For Pd2Ru3Si3Ge2 (Cmmm), the task is to tune the pressure until the density is 9.38 g/cm³, within 0.01 g/cm³. Each setting is calculated with PBEsol in the unnamed code. The available settings are 0, 1.5, 3 and 4.5 GPa, and any answer must come from this list.

The search begins at 0 GPa, with a result of 9.25 g/cm³. Our current value was too low. Physics helps here: pressure raises the density. That fixes the side of the next setting, 3 GPa, and the run there gave 9.38 g/cm³. That result falls inside the tolerance, and the search ends after two runs.